Calculations (LDA, GPAW 26.7.0) are used to find at which pressure the mean nearest-neighbour distance of Ag3Sn (P-6m2) equals 2.785 Å, to within 0.003 Å. Calculations can be carried out at 0, 2.5, 5, 7.5 and 10 GPa and at no other settings.

Starting at 5 GPa, a value of 2.812 Å is found.

Because pressure usually brings the atoms closer together, and the value obtained so far is too high, the search was moved to 10 GPa. This run gave 2.785 Å. This falls within the tolerance, so no further settings were tried.